**Searching crystals that contain selenium for a target band gap**

Which of 15 crystals that contain selenium has a band gap of 0.77 eV, within 0.10 eV? We answer this by calculating one candidate at a time with LAK in VASP 6.6.1. Structural relaxation was done beforehand, with LDA.

For every candidate, the mean atomic mass is known beforehand. It is given in the following table.

| candidate | structure | mean atomic mass (u) |
|---|---|---|
| Cs2Rb2WSeO6 | P3 | 66.30 |
| Sn4Te3Se | R-3m | 117.08 |
| CdSe | wurtzite | 95.69 |
| Li7TaSe6 | R3 | 50.24 |
| Rb4WSeO6 | P3 | 58.39 |
| BeSe | zinc blende | 43.99 |
| Ge4Te2SeS | C2/m | 82.09 |
| Pb4Te3Se | R-3m | 161.32 |
| Pb2SeS | C2/m | 131.36 |
| CsHgSbSe3 | Cmc2_1 | 115.36 |
| CsRb3WSeO6 | P3 | 62.34 |
| Zn3Cd2Se2S3 | R3m | 67.51 |
| Pb2SeS | P-1 | 131.36 |
| In2Pd8Se | P4/mmm | 105.45 |
| Zn2TeSe | P3m1 | 84.33 |

Among crystals that contain selenium, a higher mean atomic mass mostly goes with a smaller band gap, as earlier results show. We use this to choose which candidate to calculate.

We begin with Rb4WSeO6. Result: 2.97 eV. Since we are above the target, we move to a higher mean atomic mass. Pb2SeS (C2/m), at 131.36 u, gives 0.86 eV. This crystal is therefore the one we were looking for, and the search ends after two runs.